This section determines, by PET-OMAD-S calculations in UPET, the strain along [0001] under uniaxial stress that brings the mean nearest-neighbour distance of Si9Ge (R3m) to 2.3393 Å within 0.0010 Å. Calculations are available only at the following settings: -1.6, -0.8, 0, +0.8 and +1.6 %.

The search begins at 0 %, where the value obtained is 2.3547 Å. The setting -0.8 % is chosen next, since the value so far is too high and stretching a crystal usually moves its atoms apart. The calculation at -0.8 % gives 2.3466 Å.

A straight line through the last two runs reaches the target at about -1.52 %. The nearest available setting is -1.6 %, which gives 2.3387 Å. The result lies within the tolerance, so the search ends here.